To find which of 8 crystals of space group P-43m that contain oxygen has an effective hole mass within 0.1 mₑ of 1.7 mₑ, I calculated the candidates in turn with PBEsol, using the unnamed plane-wave code. From earlier calculations, the band gap of each candidate is already known:

```
candidate  band gap (eV)
Cu4SeO               1.1
Au4SO                1.1
Be4Se3O              1.4
Li4SO                2.6
KLi7O4               4.0
K7LiO4               1.9
Ag4SO                0.8
Cu4SO                1.1
```

I chose with one rule in mind: for crystals of space group P-43m that contain oxygen, earlier results show the band gap and the effective hole mass mostly rise together, so a larger band gap points to a larger effective hole mass.

1. First up was KLi7O4, at 3.1 mₑ.
2. Too high. Next I took Li4SO, whose band gap is smaller (2.6 eV), and got 1.6 mₑ.

That makes this the crystal I was after, matching 1.7 mₑ closely enough.